### Search over strain along [111] under uniaxial stress for a chosen density of CdSe (rock salt)

Target for CdSe (rock salt): a density of 6.643 g/cm³, within 0.006 g/cm³. I vary the strain along [111] under uniaxial stress and calculate each setting with PET-OMat-S in UPET 0.3.1. My calculations are restricted to 0, +1.2, +2.4 and +3.6 %, so the answer has to come from those runs.

Run 1, at 0 %, gives 6.693 g/cm³. Stretching a crystal usually lowers its density. With the current value too high, that points me to +2.4 %, and the run there gives 6.629 g/cm³. The target is bracketed by 0 % and +2.4 %. Next run at +1.2 %: 6.661 g/cm³. Between +1.2 % and +2.4 % there is no further setting to try. Their results bracket 6.643 g/cm³, but neither falls within the tolerance. I note +2.4 % as the closest, with 6.629 g/cm³, and a linear estimate of about +1.9 % for where 6.643 g/cm³ would be reached.